# Choosing the share of In replaced by Al for a desired bulk modulus in In4SbAsP2 (Pm)

The bulk modulus of In4SbAsP2 (Pm) depends on the share of In replaced by Al, and the task is to find the setting at which it equals 69.2 GPa within 1.0 GPa. All calculations use PET-OMat-S+D3(BJ) in UPET. The calculations are possible at the settings 0, 25, 50, 75 and 100 % and at no others.

Starting at 100 %, the calculation returns 72.4 GPa. With the first run at an extreme setting and its value too high, all remaining choices lay on one side. Of these, 75 % was taken next. Its result was 66.9 GPa. Since the target of 69.2 GPa falls between the results for 75 % and 100 %, and these are neighbouring settings, no setting in between is available to try. Neither result is within the tolerance, so the search stops here. The better of the two is 75 %, with 66.9 GPa, and interpolating linearly gives about 85 % as the point where the target would be met.